The aim is to identify which of 16 crystals that contain sulfur has a reflectance at 589 nm of 25.10 %, within 1.00 %. The reflectance at 589 nm is calculated for one candidate at a time, using PBEsol in GPAW 26.7.0. Earlier calculations provide the band gap for every candidate, as summarised in the following table.

```
candidate           band gap (eV)
Mg2InAgS4 (I-42m)             1.6
GaInS2 (I4/mcm)               0.0
KNa3H4S4 (P1)                 3.0
NaAlAgBS4 (I-4)               2.2
AlGa2Ag3S6 (P31m)             0.9
Ag4TeS5 (I4/m)                0.0
Sc2CuAgS4 (I-4)               1.3
Ba3AsPS8 (P3m1)               1.0
Li2GaInS4 (I-42m)             2.0
Cu2GeS3 (Cc)                  0.2
Mg3ZnS4 (P-43m)               2.9
Cu2GeS3 (Imm2)                0.0
CaAg2S2 (P-3m1)               0.8
Ba3As2S8 (P-3m1)              0.8
NaHS (Pmc2_1)                 3.0
AlGa3Te2Se2S2 (P1)            1.7
```

Previous calculations on crystals that contain sulfur show a tendency for the reflectance at 589 nm to be lower when the band gap is larger. This tendency informs the choice of the next candidate. Ba3AsPS8 is taken as the first candidate. The calculated reflectance at 589 nm is 22.27 %. The value lies below the target. The search therefore moves to CaAg2S2, whose band gap of 0.8 eV is smaller, and obtains 25.46 %. This crystal meets the criterion, and no further candidates need to be examined.